## Finding the biaxial strain in the (001) plane at which Al5GaN6 (Cm) has a given volume per atom

Find the biaxial strain in the (001) plane for which the volume per atom of Al5GaN6 (Cm) equals 10.30 Å³, within 0.03 Å³. The calculations use PET-MAD-S 1.6 and run in UPET 0.3.1. Calculations are available only at -2, -1, 0, +1 and +2 %.

At 0 %, the first calculation gives 10.58 Å³. We have a value that is too high. It is known that stretching a crystal usually gives it more volume. This points to -1 % as the next setting. That run gives 10.43 Å³. A straight line through the last two runs reaches the target at about -1.9 %. The nearest setting available is -2 %. It gives 10.28 Å³. This is within the tolerance, so the search ends.